The aim was to find the biaxial strain in the (100) plane at which the volume per atom of GeO2 (rutile) reached 9.545 Å³, within 0.009 Å³. Calculations with PET-OMAD-S in UPET were used to answer this. The workflow allowed runs at -0.75, 0, +0.75 and +1.5 % and at no other settings.

The first run, at 0 %, gave 9.419 Å³. At this point the result was too low. It is known that stretching a crystal usually gives it more volume. The search therefore moved to +1.5 %, which gave 9.546 Å³. The run at +1.5 % gave 9.546 Å³, which met the target of 9.545 Å³. The search took two runs. Between the runs made, the value of exactly 9.545 Å³ corresponded to about +1.488 %.